### Finding the right strain along [010] under uniaxial stress for a chosen density in TaNbO5 (P2_1/m)

At which strain along [010] under uniaxial stress does the density of TaNbO5 (P2_1/m) reach 5.98 g/cm³, within 0.01 g/cm³? Calculations with PET-OMat-S in UPET 0.3.1 can answer this. Runs were possible at a fixed set of settings only. These were -2.4, -1.2, 0, +1.2 and +2.4 %.

The first run is at 0 %. It gives 5.88 g/cm³. It is known that stretching a crystal usually lowers its density. With the value too low, the search turns to -1.2 %. The result there is 5.93 g/cm³.

A linear estimate from the last two results points to about -2.4 %. We run the closest setting, -2.4 %, and get 5.99 g/cm³. The target is reached, and the search ends after three runs.